**Determination of the share of P replaced by Sb yielding a specified volume per atom for ZnGeP2 (I-42d)**

For ZnGeP2 (I-42d), the share of P replaced by Sb that brings the volume per atom to 20.28 Å³ within 0.40 Å³ was sought through calculations with HSE06 in VASP. Calculations can be performed only at the following settings: 0, 25, 50, 75 and 100 %.

The first run, at 100 %, gave 28.63 Å³. With the first run placed at the end of the range and its value found to be too high, the settings on one side were excluded. The calculation at 50 % followed and gave 24.08 Å³. A linear estimate from the last two runs places the target near 8 %. The run was made at 0 %, the closest setting available, and gave 20.09 Å³. The value agrees with the target of 20.28 Å³ within the tolerance, and the search was therefore stopped after three runs.